At what pressure is the lattice parameter b of Li2MnO3 (C2/m) equal to 8.2584 Å, within 0.0100 Å? LDA calculations in VASP 6.6.1 give the answer. Runs are possible only at the following settings: 0, 3, 6, 9 and 12 GPa.

Starting at 0 GPa gives 8.3558 Å. The current value is too high. It is known that pressure usually shortens the lattice parameters. This points to 3 GPa, and the run there gives 8.3027 Å. The last two results, joined by a straight line, hit the target at about 5.5 GPa. A run at 6 GPa, the nearest setting, gives 8.2534 Å. The result lies within the tolerance, so no further run is needed.